Finding the pressure that gives ScInN2 (R-3m) a chosen isotopically pure lattice thermal conductivity at 300 K

The question is which pressure brings the isotopically pure lattice thermal conductivity at 300 K of ScInN2 (R-3m) to 14.4 W/(m K), within 0.3 W/(m K). Calculations with PBEsol in VASP answer it. Runs are possible only at 0, 2, 4 and 8 GPa.

Run one is at 8 GPa. It gives 17.1 W/(m K).

The first setting lay at the edge of the range. The resulting value was too high. The search could only continue in one direction. It continued with 4 GPa. The value there is 14.5 W/(m K). The result lies within the tolerance. No further runs are needed.